Calculations with GPAW 26.7.0, using r2SCAN, are performed candidate by candidate in order to find which of 12 crystals of space group Pm has an effective hole mass of 1.238 mₑ, within 0.040 mₑ.

Earlier calculations give the minimum direct gap of each candidate, as listed in the table below.

```
candidate,minimum direct gap (eV)
ZnCd3Te4,1.221
Hf2SiPbO8,2.021
Mg3Zn2CdTe6,1.782
MgZnCd2O4,0.931
Si3Ge3N8,4.012
AlIn3As4,0.608
Mg3ZnSeS3,3.255
Zn5HgTe6,1.239
AlInAsP,1.476
Ge2Sn6Te2Se5S,1.034
MgZn3S4,2.957
Zn7HgTe8,1.316
```

The choice is guided by earlier results for crystals of space group Pm, in which the effective hole mass is mostly larger where the minimum direct gap is larger.

Starting with AlIn3As4, one obtains an effective hole mass of 0.119 mₑ.

To raise the result, a candidate with a larger minimum direct gap is needed, and MgZn3S4 (2.957 eV) is calculated next, giving 0.508 mₑ.

Being too low, the result points towards a larger minimum direct gap. The choice falls on Si3Ge3N8 (4.012 eV), which gives 1.252 mₑ.

This is the crystal that was sought, and the search ends after three runs.